# Screening crystals that contain vanadium for a target mean nearest-neighbour distance

The search covers 10 crystals that contain vanadium and looks for a mean nearest-neighbour distance of 2.63 Å within 0.03 Å. Each candidate is calculated in turn with PBEsol in the unnamed plane-wave code.

Each candidate is listed with its known mean atomic mass:

```
candidate          mean atomic mass (u)
ScVH2 (Pmmm)                       24.5
V6SnSb (Pm-3)                      68.3
VWSi2Ge2 (P4/mmm)                  72.7
Zr2Ti2VN5 (Imm2)                   39.9
VIn2CS (P-6m2)                     64.9
Ta6V7 (R-3m)                      110.9
TaV3O10 (P1)                       35.3
Hf2Ti3VN6 (Cm)                     53.0
Ti3VMn4B4 (Amm2)                   38.1
VNF (Cmmm)                         28.0
```

The choice is guided by earlier results for crystals that contain vanadium: a higher mean atomic mass there mostly comes with a larger mean nearest-neighbour distance.

Zr2Ti2VN5 comes first and gives 2.13 Å. Since the value is too low, the next candidate is VWSi2Ge2, whose mean atomic mass is higher (72.7 u). Result: 2.61 Å. This crystal is the match, found after two runs.